Finding a crystal with a given band gap among crystals of space group I4_1/a that contain oxygen

Below, 11 crystals of space group I4_1/a that contain oxygen are examined one at a time until one has a band gap within 0.2 eV of 3.0 eV. Each band gap is calculated with PBE in VASP.

The table below lists the formation energy of each candidate, taken from earlier calculations.

```
candidate  formation energy (eV/atom)
HfNbO4                          -2.91
MgNi2O4                         -1.34
ZrSnO4                          -2.47
ZrGeO4                          -2.55
HfGeO4                          -2.60
KCoO4                           -0.72
BaWO4                           -2.66
BiVO4                           -1.98
HfSnO4                          -2.52
ZrSiO4                          -3.07
YMn2O4                          -2.34
```

In earlier results for crystals of space group I4_1/a that contain oxygen, the band gap was mostly smaller when the formation energy was higher. The next candidate is chosen with this in mind. We start with MgNi2O4. Its band gap is 0.0 eV. Too low. Moving to a lower formation energy, the search takes ZrSnO4, at -2.47 eV/atom, which returns 3.0 eV. That is within tolerance: ZrSnO4 gives 3.0 eV. The search is finished after two runs.